Among 10 crystals of space group Cm, one with a minimum direct gap of 1.238 eV within 0.050 eV is the goal. We compute the minimum direct gap candidate by candidate with rev-vdW-DF2 in VASP.

The following table reports the formation energy of each candidate as known from earlier calculations.

| candidate | formation energy (eV/atom) |
|---|---|
| AlIn7Te8 | -0.29 |
| Al8Te2Se3S3 | -0.71 |
| GeBiSbS4 | -0.37 |
| ZnSn3O4 | -1.28 |
| WMoTe4 | -0.15 |
| Sn3PbO4 | -1.31 |
| AlB4N5 | -1.16 |
| Ga4TeSeS2 | -0.55 |
| In8Te2Se3S3 | -0.46 |
| Ga8Te2Se3S3 | -0.54 |

Earlier results indicate that, within crystals of space group Cm, the minimum direct gap is mostly smaller where the formation energy is higher. This trend guides the selection.

A calculation for Ga8Te2Se3S3, the first candidate, yields 0.693 eV. The value lies below the target, and Ga4TeSeS2, with a lower formation energy of -0.55 eV/atom, comes next. The calculation yields 0.788 eV. That is too low, so the next candidate has a lower formation energy: Al8Te2Se3S3, at -0.71 eV/atom. It gives 1.214 eV. This meets the target of 1.238 eV, so this crystal is the one sought.